At which share of Hg replaced by Cd does the maximum zone-centre vibration frequency of HgS (zinc blende) reach 285.61 cm⁻¹, within 0.60 cm⁻¹? Calculations with PBEsol in VASP 6.6.1 answer this. We can run at 0, 25, 50, 75 and 100 %. No other settings are possible.

The search begins with a run at 25 %, which gives 278.11 cm⁻¹. This is too low. One run does not show which way to go. A second run at 50 % gives 282.65 cm⁻¹.

A straight line through the two latest points suggests 66 %. Running at 75 %, as close as the settings allow, gives 284.21 cm⁻¹. By a linear estimate, the target lies at about 97 %. The next run is at 100 %, the nearest available setting. It yields 285.64 cm⁻¹. This is close enough to the target of 285.61 cm⁻¹. The search is complete.

All runs described above are listed here in order.

| share replaced (%) | max. vibration at Γ (cm⁻¹) |
|---|---|
| 25 | 278.11 |
| 50 | 282.65 |
| 75 | 284.21 |
| 100 | 285.64 |